Goal: a formation energy of -3.287 eV/atom (tolerance 0.070 eV/atom) among 9 crystals of space group Pnma. Method: PBE+U in VASP, one candidate per run.

Known mean atomic mass of the candidates:

| candidate | mean atomic mass (u) |
|---|---|
| EuPt4C | 157 |
| KMnCrO4 | 30 |
| EuHfSe2S | 104 |
| FeCoGeO4 | 36 |
| EuNi4Si2 | 63 |
| TbVO3 | 52 |
| CrCdO3 | 42 |
| EuTmMnC2 | 80 |
| GdMgCu5 | 71 |

Earlier results for crystals of space group Pnma show that those with a higher mean atomic mass mostly have a higher formation energy. I use this to guide the choice.

I began with EuPt4C, whose formation energy I calculated as -0.240 eV/atom.

The result is above the target. Next came TbVO3, with a lower mean atomic mass of 52 u, which gave -3.298 eV/atom.

This crystal is the one I was looking for.